For Si4Ge5Sn (I-4m2), we ask which strain along [110] under uniaxial stress gives a uniaxial stress of -0.404 GPa, with a tolerance of 0.080 GPa, and answer it with PET-MAD-S 1.6 runs in UPET. Runs can be performed at -1, -0.5, +0.5 and +1 %, but not at any intermediate setting.

We start at +1 %, which gives 0.842 GPa.

The result so far is too high. Since more stretching needs more tensile stress, we move to +0.5 %, which gives 0.429 GPa.

A linear estimate from the last two results points to about -0.51 %, so we run at -0.5 % and obtain -0.381 GPa.

This matches the target of -0.404 GPa within the tolerance, so the search ends.